This search goes through 11 crystals of space group C2/m that contain oxygen until one reaches a band gap of 1.006 eV within 0.200 eV. Calculations use HSE06 in the unnamed code, one candidate at a time. Before these calculations, all structures had been relaxed with r2SCAN.

The candidates and their known mean atomic masses are listed here.

```
candidate,mean atomic mass (u)
Sr2Nb2O7,43.00
Nb2O5,37.97
Lu2O3,79.59
Sc2Si2O7,23.46
CrPb2O5,68.30
Bi4PIO4,105.78
AlIn2Cu3O6,45.27
Y2Si2O7,31.45
La2YCu3O6,54.45
Y2ScCu3O6,42.45
In4PIO4,68.11
```

Previous results for crystals of space group C2/m that contain oxygen show mean atomic mass and band gap moving in opposite directions in most cases, with a higher mean atomic mass usually paired with a smaller band gap. This guides the selection.

The search begins with Y2ScCu3O6, whose band gap is 3.765 eV. That is too high, so a crystal with a higher mean atomic mass comes next: CrPb2O5, with a mean atomic mass of 68.30 u. It gives 2.651 eV. Above the target, so the search turns to a higher mean atomic mass. Lu2O3, at 79.59 u, yields 5.511 eV. The result for Lu2O3 moved away from the target, against the rule of thumb, so the mean atomic mass is not all that counts. Since the value is too high, we choose Bi4PIO4, whose mean atomic mass is higher at 105.78 u. The result is 1.026 eV. This crystal meets the target of 1.006 eV within tolerance, so the search stops.